## The pressure required for a prescribed density in Hf (hcp)

For Hf (hcp), I determine with CHGNet 0.3.0 calculations in the chgnet package the pressure at which the density comes to 13.7 g/cm³ within 0.1 g/cm³. For this question I was limited to 0, 1, 2 and 4 GPa.

A first calculation at 0 GPa results in 13.2 g/cm³. At this point my result was too low. It is known that pressure raises the density, so the next setting I chose was 2 GPa, and it yielded 13.5 g/cm³.

From a linear estimate based on the last two runs, I expect the target near 3.3 GPa. I run the closest available setting, 4 GPa, and obtain 13.8 g/cm³. This matches the target of 13.7 g/cm³ within the tolerance, so I stopped the search after three runs.